For Mg2Si (antifluorite), the thickness of a film with (111) faces is sought at which the band gap equals 0.39 eV, within 0.02 eV. Calculations with PBEsol, carried out in Quantum ESPRESSO, provide the answer. Calculations can be performed only at the following settings: 7.3, 11, 14.6 and 18.3 Å.

The search begins at 7.3 Å, where the value obtained is 0.67 eV.

The search began at a setting at the edge of the range, where the value proved too high. This leaves settings on a single side, of which 14.6 Å comes next. Its result is 0.38 eV. It agrees with the target of 0.39 eV within the tolerance, which concludes the search.